Calculations with PBEsol in SIESTA 5.4.2 locate the strain along [001] under uniaxial stress at which the mean nearest-neighbour distance of BaO2 (I4/mmm) comes to 1.8547 Å, accepting a deviation of 0.0030 Å. We compute this quantity only at -3, -2, -1 and 0 %.

At 0 %, the calculation yields 1.8730 Å. Because stretching a crystal usually moves its atoms apart and the present value is too high, we choose -1 % as the next setting. It gives 1.8604 Å. The last step goes the right way but not far enough, so we continue to -3 %, which gives 1.8339 Å. We place the next run at -2 %, between -3 % and -1 %, whose results bracket the target, and obtain 1.8472 Å. The neighbouring settings -2 % and -1 % bracket the target of 1.8547 Å, yet both results lie outside the tolerance. Setting -1 % comes closest at 1.8604 Å. Linear interpolation between the two places the target near -1.4 %.